For HfO2 (P2_1/c), the question is at which strain along [100] under uniaxial stress the density reaches 10.015 g/cm³, within 0.010 g/cm³. Calculations with PBE in VASP answer it one run at a time. Only the following settings can be computed: -3, -1.5, 0, +1.5 and +3 %.

The first run, at -1.5 %, gives 10.057 g/cm³. With the current result too high, physics offers a clear hint: stretching a crystal usually lowers its density. Following that hint, the search moves to 0 %, which gives 9.984 g/cm³. Here the search comes up empty. The results for -1.5 % and 0 % lie on either side of 10.015 g/cm³, and there is no setting between them to try. Neither is within the tolerance, though 0 % is the closer one, with 9.984 g/cm³. Joining the two results with a straight line gives an estimate of about -0.6 %.